**Determination of the biaxial strain in the (001) plane at which PdIr2 (I4/mmm) attains a target mean nearest-neighbour distance**

It was to be determined at which biaxial strain in the (001) plane the mean nearest-neighbour distance of PdIr2 (I4/mmm) comes to 2.6806 Å within 0.0020 Å. Calculations were performed with VASP 6.6.1 at the PBEsol level. The accessible settings are restricted to -1.6, -0.8, 0, +0.8 and +1.6 %, and no runs are possible at any other value.

The first run, at +0.8 %, gave 2.6745 Å. So far the result is too low. It is known that stretching a crystal usually moves its atoms apart. Accordingly, +1.6 % is chosen as the next setting, and 2.6815 Å is obtained. With 2.6815 Å at +1.6 %, the target of 2.6806 Å is met. The search required two runs.